For PbF2 (fluorite), the question is which biaxial strain in the (111) plane brings the birefringence to 0.007, within 0.001. This is answered by calculations with PBEsol in Quantum ESPRESSO 7.5. Runs are limited to -3, -1.5, 0, +1.5 and +3 %, and no intermediate settings are available.

Starting at -3 %, we obtain -0.011. A value that is too low at the outermost setting leaves only one direction for the search. The next run therefore used -1.5 %, and the value obtained was -0.005. A linear estimate from the last two results places the target near +1.5 %. We therefore run at +1.5 %, the closest available setting, and obtain 0.004. A straight line through the last two runs reaches the target at about +2.5 %. The nearest available setting is +3 %, which gives 0.008. The deviation from the target is now within the tolerance. In all, four runs were made.